**Target work function of LaIrP (I4_1md): scan over thickness of a film with (110) faces**

Calculations with r2SCAN in VASP were used to find the thickness of a film with (110) faces giving LaIrP (I4_1md) a work function of 3.37 eV, within 0.02 eV. Only the settings 4.4, 5.8, 7.3 and 8.7 Å were available for the runs.

The search began at 5.8 Å, which gave 3.12 eV. Too low so far. One run alone could not show the direction, and a second was made at 8.7 Å, with 3.38 eV. With this the target was reached within the tolerance. The search took two runs in total.